### AlInAs2 (P-4m2): adjusting the pressure to reach a set lattice parameter a

The task in this exercise is to find the pressure that brings the lattice parameter a of AlInAs2 (P-4m2) to 4.137 Å, to within 0.002 Å, using PBEsol as implemented in VASP 6.6.1. Calculations are available only at the following settings: 0, 0.5, 1 and 2 GPa.

Starting at 0 GPa, the calculation yields 4.158 Å. The value so far is too high. Because pressure usually shortens the lattice parameters, the next setting should lie on the side this indicates, so we try 1 GPa. It gives 4.138 Å. This is within the tolerance, so the search ends.